# Choosing from crystals of space group Cm on the basis of band gap

Candidates are drawn from 8 crystals of space group Cm, and for each in turn the band gap is calculated with r2SCAN in VASP. The aim is a value of 1.031 eV, within 0.090 eV. Earlier calculations give the formation energy of every candidate, as set out in the following table.

```
candidate     formation energy (eV/atom)
Hg5Se2S3                           −0.21
Mg5PbTe2Se4                        −1.13
Al2InB3As6                         −0.02
MgZnSe2                            −1.15
SiSn3C2                             0.65
Si3Sn2C3                            0.49
Sn2Pb3Se3S2                        −0.56
Zn3Cd2Te3Se2                       −0.64
```

The choice is guided by earlier results for crystals of space group Cm, in which a higher formation energy is mostly accompanied by a smaller band gap. The search begins with Hg5Se2S3, which gives 0.000 eV. The value lies below the target, so Zn3Cd2Te3Se2, whose formation energy of −0.64 eV/atom is lower, is calculated next, giving 1.195 eV. From the last two results, a linear estimate suggests a formation energy of about −0.58 eV/atom. The remaining candidate nearest to this is Sn2Pb3Se3S2 (−0.56 eV/atom), giving 0.396 eV. Outcome: no match found. The results gathered, taken together with the rule that steered the search, place the formation energy of the wanted crystal between −0.64 eV/atom and −0.56 eV/atom. No remaining candidate has a formation energy in that interval. Closest result: Zn3Cd2Te3Se2, with 1.195 eV.